Among 9 crystals that contain lithium, one with a volume per atom of 13.10 Å³ within 0.40 Å³ is sought. The calculations use SevenNet-0 in SevenNet, one candidate at a time. For all candidates the mean atomic mass is known in advance, as the table shows.

```
candidate    structure  mean atomic mass (u)
Li6Hf2Se7         C2/c                 63.43
Li4AuPd3Pb4       C222                114.40
Li3In            Fm-3m                 33.91
LiTi2InO6           R3                 31.35
Li2F         CdI2 type                 10.96
Li2SnF6          P-31m                 27.40
KLiTa2O6          Pmm2                 50.39
LiZr2BiO6       P4/mmm                 49.44
LiSiBO4            I-4                 15.69
```

In earlier results for crystals that contain lithium, mean atomic mass and volume per atom mostly rise together: a higher mean atomic mass goes with a larger volume per atom. This guides the choice. A first calculation on LiZr2BiO6 yields 14.24 Å³. Too high. Next is Li3In, whose mean atomic mass of 33.91 u is lower, with a result of 18.39 Å³. This moved away from the target. Clearly mean atomic mass is not the only factor, as Li3In shows, and the search continues. Since the result is above the target, Li2F is chosen next for its lower mean atomic mass of 10.96 u. Its result is 12.92 Å³. The search is complete after three runs, since this crystal meets the target.